Which of these 13 crystals of space group Pm has a density of 11.1 g/cm³, within 0.1 g/cm³? We calculate the density one candidate at a time with PET-MAD-S 1.6 in UPET 0.3.1.

Listed below is the known mean atomic mass for each of the candidates.

| candidate | mean atomic mass (u) |
|---|---|
| Y2GaBSb4 | 93.2 |
| Si5SnN8 | 26.5 |
| Zr2Ta3NbSn2 | 132.0 |
| Ga10SbAs2P7 | 59.3 |
| TaSi5Ge4C2 | 53.0 |
| Ga2In3SbAsP3 | 77.4 |
| In6As5P | 91.2 |
| Mg5Zn5AgAu | 62.8 |
| RbK3Cl2F2 | 39.0 |
| Si11C5 | 23.1 |
| Cd8Se3S5 | 81.0 |
| Mg6Al3BS12 | 28.3 |
| AlGa7Sb4As4 | 81.4 |

For crystals of space group Pm, earlier results point to a pattern: when the mean atomic mass is higher, the density is mostly higher as well. We choose candidates with that in mind.

The first candidate is RbK3Cl2F2, and its density comes out as 2.3 g/cm³. The result falls short, so we pick Zr2Ta3NbSn2, whose mean atomic mass is higher at 132.0 u. We get 11.1 g/cm³. This is the crystal we were after, found after two runs.